## Finding the biaxial strain in the (0001) plane that gives LaAl2BiO6 (R32) a chosen mean nearest-neighbour distance

For LaAl2BiO6 (R32), the task is to find the biaxial strain in the (0001) plane at which the mean nearest-neighbour distance equals 2.0104 Å to within 0.0020 Å. The runs below are PBE calculations done in VASP. The set of allowed settings is limited to -4.5, -3, -1.5 and 0 %.

A first calculation at -3 % yields 1.9952 Å. At this point the value is too low. It is known that stretching a crystal usually moves its atoms apart, so the search moves to -1.5 %. The result there is 2.0110 Å. That is close enough to 2.0104 Å, and no further runs are needed.